Question: which biaxial strain in the (001) plane brings the volume per atom of In2Pt (antifluorite) to 22.40 Å³, within 0.03 Å³? Method: PET-OMat-S in UPET. The settings that can be computed are -2, -1, 0, +1 and +2 %.

First run: 22.54 Å³ at 0 %.

So far the result is too high. Since stretching a crystal usually gives it more volume, the search moves to −2 %. The value there is 22.22 Å³.

The last two points, joined by a straight line, meet the target at about −0.9 %. The closest setting on offer is −1 %. There the value is 22.38 Å³.

The result meets the target within the tolerance. No further runs are needed.